A search was made for the pressure that brought the volume per atom of TiCo6Mo (P-6m2) to 10.85 Å³, within 0.03 Å³, using calculations with PBEsol in VASP. Only the settings 0, 4, 8 and 16 GPa were accessible to the calculations.

A first calculation was carried out at 0 GPa and gave 10.99 Å³. The current value was too high, and because pressure lowers the volume per atom, the search turned to the side this implied. At 4 GPa the result was 10.83 Å³. The value was within the tolerance, so the search concluded after two runs.